At which pressure does the density of ZrP (rock salt) reach 5.696 g/cm³, within 0.010 g/cm³? Calculations with optB88-vdW in CP2K answer this. The choice of setting is limited to 0, 2.5, 5 and 7.5 GPa.

First run: 0 GPa. Result: 5.418 g/cm³. So far the value is too low. Since pressure raises the density, we move to 2.5 GPa. The result is 5.515 g/cm³. Draw a straight line through the last two results. It meets the target near 7.2 GPa. So the next run is at 7.5 GPa, which gives 5.695 g/cm³. This is within the tolerance of the target value. We stop here after three runs.